The question is which of 9 crystals of space group P4/mmm that contain carbon has a net spin moment per atom of 0.55 μB, within 0.03 μB. To answer it, the net spin moment per atom is calculated with PBEsol in GPAW, one candidate after the other. For each candidate, the mean nearest-neighbour distance is already available from earlier calculations.

| candidate | mean nearest-neighbour distance (Å) |
|---|---|
| ZrCrCN | 2.1500 |
| Mn2ReSnC | 2.1295 |
| Mn6ZnSnC2 | 2.0626 |
| TiCo6AgC2 | 2.0147 |
| Ga2Fe6C | 2.1657 |
| Mn6SiSnC2 | 2.0424 |
| SrFeCO2 | 2.0592 |
| LiTiCo6C2 | 1.9941 |
| TiRuCN | 2.0654 |

Earlier results for crystals of space group P4/mmm that contain carbon show that those with a larger mean nearest-neighbour distance mostly have a larger net spin moment per atom. This guides the choice of candidates.

1. The search begins with Mn6ZnSnC2. Its net spin moment per atom is 0.81 μB.
2. To bring the value down, the search moves to a smaller mean nearest-neighbour distance. With 2.0147 Å, TiCo6AgC2 is chosen, and it gives 0.15 μB.
3. A linear estimate from the last two results places the target near a mean nearest-neighbour distance of 2.0437 Å. The closest remaining candidate is Mn6SiSnC2 (2.0424 Å), which yields 0.56 μB.

That matches the target of 0.55 μB, so this is the crystal that was sought.